## Finding a crystal with the wanted mean nearest-neighbour distance among crystals that contain cadmium

Which of 15 crystals that contain cadmium has a mean nearest-neighbour distance of 1.79 Å, within 0.02 Å? We calculate the mean nearest-neighbour distance one candidate at a time with PET-OMAD-S in UPET.

The known mean atomic mass of every candidate appears in the following table.

| candidate | mean atomic mass (u) |
|---|---|
| Mg3Cd4Se5S2 (R3m) | 70 |
| V2Cd2O7 (C2/m) | 40 |
| CdSnP2 (R3m) | 73 |
| CdPbSe2 (P4/mmm) | 119 |
| Cd6TeSe2S3 (P31m) | 88 |
| MgCd5Te3Se3 (P3m1) | 101 |
| Zn3CdSeS3 (P3m1) | 60 |
| ZnCd3HgTe5 (R3m) | 124 |
| Cd5Se4S (R3m) | 91 |
| CdPbTe2 (R-3m) | 144 |
| Ca3CdO4 (Pm-3m) | 37 |
| CdPbTeSe (P3m1) | 132 |
| HfCdAu2Sn2 (R3m) | 154 |
| MgCd3Te4 (Cm) | 109 |
| Cd4Sn2Te3Se3 (P3m1) | 109 |

Among crystals that contain cadmium, a higher mean atomic mass mostly goes with a larger mean nearest-neighbour distance, according to earlier results. This guides which candidate we try.

1. We start with MgCd3Te4, which gives 2.80 Å.
2. Since the value is too high, we try V2Cd2O7, which has a lower mean atomic mass (40 u). It gives 1.80 Å.

That makes this crystal the one we want, and we stop here.